**Exercise: screening crystals of space group Cmcm that contain selenium for a chosen density**

Which of 10 crystals of space group Cmcm that contain selenium has a density of 6.01 g/cm³, within 0.10 g/cm³? I calculate the density with r2SCAN in VASP 6.6.1, one candidate at a time.

The mean atomic mass of each candidate is already known and listed below.

```json
[
  {"candidate": "Na2SeO4", "mean atomic mass (u)": 27},
  {"candidate": "CuAgSe", "mean atomic mass (u)": 83},
  {"candidate": "KAuSe", "mean atomic mass (u)": 105},
  {"candidate": "RbAuSe", "mean atomic mass (u)": 120},
  {"candidate": "CsYHgSe3", "mean atomic mass (u)": 110},
  {"candidate": "CaSe4S", "mean atomic mass (u)": 65},
  {"candidate": "VBiSe4", "mean atomic mass (u)": 96},
  {"candidate": "CsInSe", "mean atomic mass (u)": 109},
  {"candidate": "Li2SeO4", "mean atomic mass (u)": 22},
  {"candidate": "Ag2Se", "mean atomic mass (u)": 98}
]
```

In earlier results for crystals of space group Cmcm that contain selenium, the mean atomic mass and the density mostly rise together: a higher mean atomic mass usually means a higher density. I let this guide the search. Starting with VBiSe4, I find 5.10 g/cm³. Since the value is too low, I move to RbAuSe, whose mean atomic mass is higher at 120 u. The result is 6.06 g/cm³. With this result I have found the crystal I was looking for.